Goal: a band gap of 1.13 eV, to within 0.05 eV. The candidates are 13 crystals that contain zinc. PBE calculations in CP2K 2026.2 are run for one at a time.

Each candidate has a known formation energy. These values come from earlier calculations and are listed below.

```
candidate     structure  formation energy (eV/atom)
Mg4ZnO5            Immm                     -2.3395
Zn6Te2SeS3         P3m1                     -0.6408
ZnSi2GeP4           I-4                     -0.0967
ZnAlIn             P4mm                      0.1474
CaZnCr4S8         F-43m                     -0.9848
Mg2Zn3CdO6         P3m1                     -1.6977
ZnNiSn8            C222                      0.0271
MgZn2Se3           P3m1                     -0.8652
Zn5Ni4Pt           C2/m                     -0.2930
HfZnP2              R3m                     -0.4686
Zn6CdHgSe8           Cm                     -0.6327
Zn2HgO3            P3m1                     -0.9549
ZnCd3HgTe4Se       C222                     -0.4333
```

The choice is guided by earlier results. In crystals that contain zinc, a higher formation energy mostly comes with a smaller band gap.

The first candidate is Zn5Ni4Pt. Its band gap comes out at 0.00 eV. Below target, so the search turns to a lower formation energy. CaZnCr4S8 has -0.9848 eV/atom and gives 1.13 eV. That is close enough to 1.13 eV. The search ends after two runs.